Using VASP with optB88-vdW, I went through 13 crystals of three elements one at a time to find one with an effective electron mass of 0.34 mₑ, within 0.03 mₑ. Structures: relaxed earlier with PBEsol, then used as they were.

We already have the band gap for all candidates from earlier calculations:

| candidate | band gap (eV) |
|---|---|
| ScAl2N3 (I-4m2) | 2.54 |
| Lu2C2O7 (C2/m) | 4.18 |
| SiGe5N8 (I-4) | 2.31 |
| Li3AsO4 (Pmn2_1) | 4.24 |
| ScGaO3 (C2/m) | 4.08 |
| Lu2Pb2O7 (C2/m) | 1.13 |
| MgCdSe2 (P3m1) | 1.33 |
| ZnSnO3 (R-3) | 1.54 |
| CdSnO3 (R-3) | 1.19 |
| ScH2F (P4/mmm) | 2.21 |
| LaH2F (P4/mmm) | 2.13 |
| GaAgO2 (P6_3/mmc) | 0.81 |
| GaCuO2 (P6_3/mmc) | 1.08 |

The choice leans on earlier results for crystals of three elements, where a larger band gap has mostly meant a larger effective electron mass.

Li3AsO4 goes first and comes out at 0.62 mₑ. Too high. Going to a smaller band gap, I picked ScAl2N3 (2.54 eV), which gives 0.48 mₑ. The last two results, joined by a straight line, point to a band gap of about 0.84 eV. Among the candidates left, GaAgO2 is nearest, with 0.81 eV, and gives 0.34 mₑ. This crystal fits the target of 0.34 mₑ. The search ends here.